## Finding the biaxial strain in the (100) plane that gives Mg2MnSe3 (Immm) a chosen volume per atom

The aim here is to find the biaxial strain in the (100) plane at which the volume per atom of Mg2MnSe3 (Immm) reaches 20.4 Å³, to within 0.1 Å³. This was done with calculations using PET-OMat-S in UPET. For this part of the report, the only settings that could be modelled were -1, 0, +1 and +2 %.

Starting at 0 % gives a value of 20.7 Å³. It is known that stretching a crystal usually gives it more volume. As the result up to this point was too high, this pointed towards -1 %, which gave 20.4 Å³. This is within the tolerance, so the search ended here.